The band gap of crystals of space group P-43m and the search for a wanted value

This section searches 8 crystals of space group P-43m for one with a band gap of 0.675 eV, to within 0.040 eV. Candidates are calculated one at a time with HSEsol in VASP. Structural relaxation had been carried out with LDA before the properties were calculated. The following table gives the mean atomic mass of each candidate, which is known beforehand.

| candidate | mean atomic mass (u) |
|---|---|
| In4As3P | 89.4 |
| In4Sb3P | 106.9 |
| Si3Ge4Sn | 61.7 |
| In4PN3 | 66.5 |
| Li4Zn4AsP3 | 38.1 |
| GaIn3As4 | 89.2 |
| TiSi3Ge4 | 52.8 |
| Li4Zn4As3P | 45.4 |

Earlier results suggest a useful rule for crystals of space group P-43m: where the mean atomic mass is higher, the band gap is mostly smaller. The search followed this rule in choosing candidates. As a starting point, Li4Zn4As3P is calculated, giving a band gap of 1.458 eV. The value exceeds the target, and the search therefore moves to a higher mean atomic mass. For GaIn3As4, with a mean atomic mass of 89.2 u, the result is 0.694 eV. This crystal therefore meets the target of 0.675 eV, and no further candidates need to be examined.